My goal was a strain normal to the plane of 3.04 % for PtS (P4_2/mmc), within 0.30 %, by adjusting the biaxial strain in the (100) plane. I did the calculations in GPAW at the PBEsol level. I can't choose the setting freely. The runs can be done at -3, -1.5, +1.5 and +3 % and at no other values.

The first calculation was at +1.5 %. It came out at -1.44 %. The value so far was too low. Since a crystal that is stretched in a plane usually gets thinner across it, I knew which side to go to, and the next run at -1.5 % gave 1.48 %. From a linear estimate based on the last two results, the target should lie near -3.1 %. I ran the closest available setting, -3 %, and got 3.00 %. This is close enough to 3.04 %, and the search ended with that run.